At what biaxial strain in the (001) plane does the band gap of Sr2SnO4 (I4/mmm) come to 3.31 eV? A result within 0.03 eV is accepted, and each run is made with r2SCAN in VASP. Calculations can be carried out at the following settings only: -2, -1, 0, +1 and +2 %.

The first run, at -2 %, gives 3.80 eV. The first run is made at an extreme setting and yields a value that is too high. The remaining settings all lie on one side of it, so 0 % is chosen next. The result is 3.53 eV. Drawing a straight line through the two most recent results places the target at about +1.6 %. The calculation is carried out at +2 %, the setting closest to this, giving 3.29 eV. This value is accepted, as it lies within the tolerance of the target.